Here we have 10 crystals of space group R3, and we want the one whose density is 5.9 g/cm³, give or take 0.1 g/cm³. The density of each candidate gets calculated with LDA in VASP 6.6.1, one after the other.

For every candidate, we already know the mean atomic mass, listed here:

```
candidate,mean atomic mass (u)
Al4Ni3Pt,59.9
ScGa3O6,35.0
Zr3Si3N8,33.6
Si11C,26.7
Al2GaInS6,43.1
ScAl5N6,22.0
AlGa2InS6,47.4
Fe3RuSi4,47.6
Li7TaSe6,50.2
Li2NbOsO6,39.3
```

Because earlier results for crystals of space group R3 show a higher mean atomic mass mostly paired with a higher density, the mean atomic mass guides which candidate to try.

1. Our first calculation is for Li2NbOsO6, which comes to 6.5 g/cm³.
2. The value is too high. A crystal with a lower mean atomic mass is taken next, ScGa3O6 (35.0 u), and gives 5.9 g/cm³.

Here we have it: this crystal is the one we wanted.